## Screening sheets that contain indium for a given electron affinity

Using r2SCAN+rVV10 in the unnamed plane-wave code, we calculate the electron affinity of 8 sheets that contain indium one by one until a value of 4.62 eV, within 0.02 eV, is found.

Earlier calculations provide the band gap of each candidate, listed as follows.

<table>
<tr><th>candidate</th><th>form</th><th>band gap (eV)</th></tr>
<tr><td>Li3Ga2InS6</td><td>single layer</td><td>2.889</td></tr>
<tr><td>Cr2InFeI4O4</td><td>single layer</td><td>0.347</td></tr>
<tr><td>In2Se3</td><td>2 layers</td><td>1.235</td></tr>
<tr><td>In2SeS</td><td>2 layers</td><td>1.661</td></tr>
<tr><td>GaIn5Te6</td><td>single layer</td><td>1.862</td></tr>
<tr><td>InTe</td><td>3 layers</td><td>1.085</td></tr>
<tr><td>ScInTe3</td><td>single layer</td><td>0.838</td></tr>
<tr><td>InSe</td><td>turned 180°, Se over In</td><td>1.521</td></tr>
</table>

The choice of candidates follows a trend from earlier results for sheets that contain indium: a larger band gap mostly comes with a smaller electron affinity.

The first candidate is In2SeS, with a calculated electron affinity of 4.46 eV. This is below the target, so a crystal with a smaller band gap is next: In2Se3, with 1.235 eV. It gives 4.45 eV. The result for In2Se3 does not follow the expected trend and moves away from the target. The band gap is therefore not the sole influence, and further candidates are calculated. Since the result falls short of the target, the next candidate has a smaller band gap. This is ScInTe3 (0.838 eV), which gives 4.61 eV. The search is thus complete after three runs, with this crystal as the result.